## Finding the pressure that gives H4CN2O (P2_12_12) the wanted lattice parameter c

This section looks for the pressure that brings the lattice parameter c of H4CN2O (P2_12_12) to 4.672 Å within 0.005 Å. Each run is an rVV10 calculation in VASP. The settings we are able to run are 0, 0.5, 1 and 2 GPa, and no others.

We start at 0 GPa and get 4.709 Å.

It helps to remember that pressure usually shortens the lattice parameters. Our value is too high, so 1 GPa is the next setting on the right side, and it gives 4.685 Å.

A straight line through the last two runs reaches the target at about 1.54 GPa. The nearest setting available is 2 GPa, which gives 4.662 Å.

Here the search runs out of settings. 4.672 Å lies between what 1 GPa and 2 GPa give, but both results are outside the tolerance. The nearer one comes from 2 GPa, with 4.662 Å. A straight line between the two results suggests about 1.57 GPa as the setting that would reach the target.